# Selecting from crystals with the zinc-blende structure by cohesive energy

We now ask which of 9 crystals with the zinc-blende structure has a cohesive energy of 2.38 eV/atom, within 0.10 eV/atom, calculating the cohesive energy for one candidate at a time with RPA@HF in VASP 6.6.1. Before these calculations were made, the crystal structures had been relaxed with a different method, AFQMC.

The table below lists the mean atomic mass of every candidate, which is known in advance.

| candidate | mean atomic mass (u) |
|---|---|
| MgO | 20.2 |
| ZnTe | 96.5 |
| InP | 72.9 |
| ZnS | 48.7 |
| CdSe | 95.7 |
| SiC | 20.0 |
| BeO | 12.5 |
| SnC | 65.4 |
| GaSb | 95.7 |

For crystals with the zinc-blende structure, earlier results suggest that the mean atomic mass and the cohesive energy tend to move in opposite directions: a higher mean atomic mass mostly comes with a lower cohesive energy. This helps us choose among the candidates. For the first candidate, BeO, the cohesive energy comes to 5.99 eV/atom. This is too high, so a crystal with a higher mean atomic mass is chosen next: CdSe, with a mean atomic mass of 95.7 u. It gives 2.33 eV/atom. With this result inside the tolerance, we have found the crystal we were looking for.